# Search among crystals of three elements for a target minimum direct gap

This search looks among 10 crystals of three elements for a minimum direct gap of 1.3 eV, within 0.1 eV, calculating one candidate at a time with LDA in SIESTA. The crystal structures had been relaxed with rev-vdW-DF2 before these calculations. The table lists the mean atomic mass of each candidate, which is already known.

```
candidate,mean atomic mass (u)
Sn2Se3S (P3m1),84
ScB5N6 (Cm),15
Mo2Te3Se (P3m1),109
WTeSe (Imm2),130
MgSn3O4 (Cm),56
CdSnO2 (P4/nmm),66
GeSiO3 (R-3),30
Zr2Se3S (P3m1),75
Mo2TeSe3 (P3m1),93
Sc2TeSe2 (R3m),75
```

Among crystals of three elements, a higher mean atomic mass has mostly gone with a smaller minimum direct gap in earlier results. The search uses this as a guide.

The first candidate is ScB5N6, with a minimum direct gap of 3.0 eV. Too high. Next comes Zr2Se3S, whose mean atomic mass is higher at 75 u, and it gives 0.9 eV. The last two results, joined by a straight line, suggest a mean atomic mass near 64 u. Next is CdSnO2 (66 u), the closest remaining, with 1.3 eV. This matches the target of 1.3 eV within the tolerance, and after three runs the crystal sought has been found.